The question here is which of 11 crystals of space group P-4m2 has a maximum zone-centre phonon frequency without LO shift of 619.2 cm⁻¹, within 20.0 cm⁻¹. The maximum zone-centre phonon frequency without LO shift is calculated with PBE in GPAW, one candidate at a time. We already have the bulk modulus of each candidate from earlier calculations. I have listed them here:

| candidate | bulk modulus (GPa) |
|---|---|
| Zn2SeS | 64 |
| AlGaBi2 | 37 |
| HgCdSe2 | 44 |
| Si3C | 123 |
| Si2GeC | 113 |
| Zn2TeSe | 50 |
| CdHgS2 | 52 |
| LiInTe2 | 26 |
| B2SbAs | 112 |
| Ga2SbAs | 53 |
| Al2BiAs | 50 |

What helps here is that, for crystals of space group P-4m2, earlier results show a higher bulk modulus mostly going with a higher maximum zone-centre phonon frequency without LO shift. I picked candidates on that basis.

First came Zn2SeS. Its maximum zone-centre phonon frequency without LO shift came out at 272.6 cm⁻¹. Since the result is below the target, I moved to a higher bulk modulus and took Si3C (123 GPa), which gave 611.6 cm⁻¹. Since that is close enough to 619.2 cm⁻¹, this crystal is the one the search was meant to find, and the search ends after two runs.